Finding a crystal with a target net spin moment per atom among films that contain iron

Among 15 films that contain iron, which has a net spin moment per atom of 0.60 μB, within 0.06 μB? To find out, we calculated the net spin moment per atom of one candidate at a time with PBEsol in Quantum ESPRESSO. The table below gives the density of states near the Fermi level for each candidate, as obtained in earlier calculations.

| candidate | crystal structure | film | DOS within 0.2 eV of the Fermi level (states/eV per atom) |
|---|---|---|---|
| FeNi3(100) | Pmmn | 6.0 Å | 1.17 |
| Fe2Co3(0001) | – | 10 Å, Fe at the surface | 1.15 |
| Fe3Ni(111) | Cu3Au type | 10.0 Å | 1.24 |
| CrFeTe2(10-10) | P-3m1 | 6.9 Å | 0.97 |
| Fe3Ni2(110) | C2/m | 7.5 Å | 1.09 |
| Fe2NiCu3(010) | – | 11 Å, Fe at the surface | 0.81 |
| FeO(101) | P4_2/mmc | 9.7 Å | 0.75 |
| Fe13Mo2(111) | – | 12 Å, Mo at the surface | 0.80 |
| Fe4B3(001) | C2/c | 7.4 Å | 0.70 |
| FeNi3Si4(001) | – | 9 Å, Fe at the surface | 0.47 |
| MnFe3Co(100) | – | 11 Å, Mn at the surface | 0.93 |
| Fe2Co5(100) | C2/m | 4.1 Å | 0.93 |
| Fe2Ni3Ru(110) | P4/mmm | 5.3 Å | 1.08 |
| NaFe2Sb2(100) | I4/mmm | 5.2 Å | 0.55 |
| FeGe(10-10) | – | 7 Å, Ge at the surface | 0.81 |

For films that contain iron, earlier results indicate that the net spin moment per atom is mostly larger where the density of states near the Fermi level is higher. The choice of candidates follows this trend.

For the first candidate, MnFe3Co(100), the calculation yields a net spin moment per atom of 2.51 μB. This is above the target, so we turned to FeNi3Si4(001), whose density of states near the Fermi level of 0.47 states/eV per atom is lower. Its result is 0.12 μB. The linear estimate based on the last two results is a density of states near the Fermi level of about 0.56 states/eV per atom. We therefore calculated NaFe2Sb2(100), whose density of states near the Fermi level of 0.55 states/eV per atom is the closest among those left, and obtained 0.93 μB. The search did not yield a suitable crystal for the target of 0.60 μB. Based on the values obtained and the rule used to choose candidates, such a crystal should have a density of states near the Fermi level between 0.47 states/eV per atom and 0.55 states/eV per atom. There is no untried candidate in this range. The nearest value was that of NaFe2Sb2(100), 0.93 μB.